Here we search 13 crystals of space group P4/mmm for a Young's modulus of 78.15 GPa, allowing 8.00 GPa either way. Every calculation is a MACE-MPA-0 run in MACE, made for one candidate before moving on. From earlier calculations, the mean nearest-neighbour distance of each candidate is already known, as listed below.

| candidate | mean nearest-neighbour distance (Å) |
|---|---|
| Sr3Ta2SnO9 | 2.202 |
| TiAlPt2 | 2.667 |
| Ba3TaSn2O9 | 2.232 |
| Fe4CoNi2Cu | 2.512 |
| K2TaVO6 | 2.106 |
| La4BiSbO4 | 2.626 |
| Zr2CO | 2.316 |
| FeCoNi5Pd | 2.506 |
| Ti2AlGa | 2.809 |
| Al4Ni5Cu | 2.477 |
| AlAg | 2.859 |
| SrZrSeO2 | 2.412 |
| Ga2Fe | 2.533 |

For crystals of space group P4/mmm, earlier results indicate that the Young's modulus is mostly lower where the mean nearest-neighbour distance is larger. We let this steer the search. Starting with Ba3TaSn2O9, the calculation gives 195.66 GPa. Since the value is too high, we choose La4BiSbO4, with a larger mean nearest-neighbour distance of 2.626 Å, and obtain 79.00 GPa. That matches the target of 78.15 GPa, so this crystal is the one sought.